Using UPET with PET-MAD-S 1.6+D3(BJ), we looked for the share of In replaced by Y at which AlGa3In4N8 (Pm) attains a bulk modulus of 157.3 GPa, accepting results within 2.0 GPa. Runs are available at 25, 50, 75 and 100 % and at no other settings.

Beginning at 75 %, we find 143.6 GPa. The result is below the target, but from one run the direction to take is unclear. A run at 25 % gives 157.9 GPa.

This is within the tolerance of the target value, so the search ends here after two runs. An interpolation between the runs places a value of exactly 157.3 GPa at roughly 27.1 %.